For CdTe (wurtzite), we searched for the thickness of a film with (10-10) faces yielding a minimum direct gap of 1.11 eV within 0.03 eV, with each run calculated at the PBEsol level in GPAW 26.7.0. Runs can be carried out only at 4, 7.9, 11.9 and 15.9 Å, with no intermediate settings.

A first calculation at 7.9 Å gives a value of 1.39 eV. As the value exceeds the target and one run alone gives no indication of direction, we tried 15.9 Å next and obtained 1.11 eV. The value is within the tolerance, which ends the search.